Calculations with PET-OMat-S in UPET, performed for one candidate at a time, were used to find which of 14 crystals that contain arsenic has a Debye temperature of 261.1 K, within 10.0 K. The volume per atom of each candidate, known from earlier calculations, is listed in the following table.

```
candidate,structure,volume per atom (Å³)
Al4Ga2Sb3AsP2,Pm,25.7
Ga3In3SbAs4P,Pm,27.2
BaFeAgAs2,I-4m2,23.3
Al5GaAs4P2,Cm,22.6
Li2FeCoAs2,P-4m2,14.5
Mg5Co9As7,P-6,14.1
Nb3AsP2,Cc,16.7
Al3BAs2P2,Fmm2,19.5
Hg3As2,Pn-3m,28.4
AlIn4AsN4,Imm2,16.9
B12AsP,R3m,9.0
Al2In4As5P,P1,26.8
AlBAsN,Pmm2,12.5
Ga5As2P3,R3m,22.0
```

Among crystals that contain arsenic, a larger volume per atom has mostly gone with a lower Debye temperature in earlier results. The search was guided by this relation. For Al4Ga2Sb3AsP2, the first candidate, the calculated Debye temperature is 321.6 K. Next, Ga3In3SbAs4P was chosen for its larger volume per atom of 27.2 Å³, since the previous value was too high. It yields 261.4 K. Accordingly, this is the crystal being sought, found after two runs.